Calculations with EAM in LAMMPS are used to determine the biaxial strain in the (001) plane at which the density of ReW2 (Fmmm) equals 20.4 g/cm³, within 0.1 g/cm³. Calculations can be carried out at the following settings only: -1, 0, +1 and +2 %.

A starting value of 20.6 g/cm³ is obtained at 0 %.

It is known that stretching a crystal usually lowers its density. With the current value too high, the setting is therefore moved to +2 %, and 20.1 g/cm³ is obtained.

Drawing a straight line through the two most recent results places the target at about +0.8 %. The calculation is carried out at +1 %, the setting closest to this, giving 20.4 g/cm³.

The result agrees with the target within the tolerance, so the search is stopped after three runs.